Which of the crystals that contain selenium meets a target degree of spin polarisation near the Fermi level

Target: a degree of spin polarisation near the Fermi level of 100.7 %, within 4.0 %. Candidates: 10 crystals that contain selenium. Method: PBE in GPAW 26.7.0, one calculation per candidate.

Already known for all candidates is the mean atomic mass, listed below.

| candidate | structure | mean atomic mass (u) |
|---|---|---|
| TiCrSe2 | P-3m1 | 64.45 |
| CsTiSeO | Pmm2 | 68.94 |
| BaV2PbSe6 | P-6m2 | 92.02 |
| Cr2FeSe2S2 | C2/m | 54.56 |
| La2AlFeSe6 | P4/mmm | 83.45 |
| KTiSeO | Pmm2 | 45.48 |
| RbTiSeO | Pmm2 | 57.08 |
| CrCuSe2 | R-3m | 68.37 |
| MnZnTeSe | P3m1 | 81.72 |
| K2FeCoSe4 | C2 | 63.61 |

Previous results for crystals that contain selenium point to a simple pattern. Where the mean atomic mass is higher, the degree of spin polarisation near the Fermi level is mostly lower, and the search follows that.

For the first candidate, CrCuSe2, the calculated degree of spin polarisation near the Fermi level is 72.0 %. Below target. Next is RbTiSeO, chosen for its lower mean atomic mass (57.08 u), and it gives 98.1 %. That is a match, which ends the search after two runs.